The runs below search 10 crystals that contain yttrium for one whose band gap is 3.5 eV, allowing 0.2 eV either way. Each run covers one candidate and uses LDA in GPAW 26.7.0. Structural relaxation was done beforehand with PBE, and the values here were calculated on those structures. The search uses the mean atomic mass of each candidate, already known and given in this table.

| candidate | structure | mean atomic mass (u) |
|---|---|---|
| Y3AlO6 | R3 | 38.97 |
| YSc2InN4 | P2/m | 43.71 |
| YNbO4 | P2_1/c | 40.97 |
| YScAlInO6 | R3 | 37.17 |
| LuYAl2O6 | R32 | 41.38 |
| YAl5N6 | P3m1 | 25.65 |
| LaYAl2O6 | P4/mmm | 37.78 |
| YOs2Si2 | I4/mmm | 105.11 |
| YAlO3 | I4/mcm | 32.78 |
| YAl2 | cubic Laves | 47.62 |

Among crystals that contain yttrium, earlier results suggest that the band gap mostly falls as the mean atomic mass rises. The search uses this to choose the next candidate. LaYAl2O6 is calculated first, with a result of 3.1 eV. Too low, so the next choice is YAlO3, whose mean atomic mass is lower (32.78 u). The result is 3.6 eV. This crystal fits the search, and no further candidates are needed.